Among 9 crystals of space group Fmm2, we look for a crystal whose effective electron mass equals 0.943 mₑ within 0.020 mₑ. Each candidate is calculated in turn with PBE+D3(BJ) in VASP. The following table gives the band gap of each candidate as obtained in earlier calculations.

```
candidate     band gap (eV)
ScB6N7                1.739
Zr2TiSnN4Cl4          1.316
AlB4N5                2.649
AlB7N8                3.614
ZnAl2P2I2             0.767
AlB7P8                0.418
AlB6N7                3.206
ZnSn3O4               1.194
InB6N7                2.946
```

Earlier results for crystals of space group Fmm2 show that those with a larger band gap mostly have a larger effective electron mass, and this trend guides the choice among the candidates.

For ZnSn3O4, the first candidate, we obtain an effective electron mass of 0.315 mₑ.

Since the result is too low, the next candidate has a larger band gap. For AlB7N8 (3.614 eV), we obtain 0.933 mₑ.

This crystal is the one sought, and the search ends.